At what pressure does the density of AlInO3 (R3c) reach 6.313 g/cm³, within 0.030 g/cm³? We answer this with calculations using MACE-MPA-0 in MACE. Only the following settings are available for runs: 0, 5, 10 and 15 GPa.

At 5 GPa, the starting point, the result is 6.152 g/cm³. Because pressure raises the density, a result that is too low points toward 10 GPa. Running at 10 GPa, we obtain 6.320 g/cm³.

The value falls within the tolerance, so no further runs are needed. In all, the search took two runs. Interpolated between the runs, the value would equal 6.313 g/cm³ at roughly 9.79 GPa.